## Finding the biaxial strain in the (001) plane that gives ZnGeP2 (I-42d) a set minimum direct gap

Which biaxial strain in the (001) plane gives ZnGeP2 (I-42d) a minimum direct gap of 1.344 eV, within 0.006 eV? Runs with PBEsol in the unnamed plane-wave code settle it. You can run the calculation at -1.5, -1, -0.5 and 0 %, but at no other setting.

The first run, at 0 %, gives 1.243 eV.

Since the first run, at an extreme setting, came out too low, the search can only move in one direction. −1 % is next and yields 1.341 eV. The result is close enough to 1.344 eV, and the search ends here.